# CsCaBr3 (cubic perovskite): electronic permittivity controlled by share of Br replaced by Cl

We look for the share of Br replaced by Cl that brings the electronic permittivity of CsCaBr3 (cubic perovskite) to 2.702, within 0.010, using PBE calculations in VASP. Only the settings 0, 16.7, 66.7, 83.3 and 100 % are available for runs.

The first run, at 66.7 %, gives 2.793. The result exceeds the target. A second run, at 83.3 %, shows the direction and gives 2.750. The last step went the right way but not far enough. The next run, at 100 %, gives 2.701. This lies within the tolerance of the target, so no further run is needed. Total: three runs.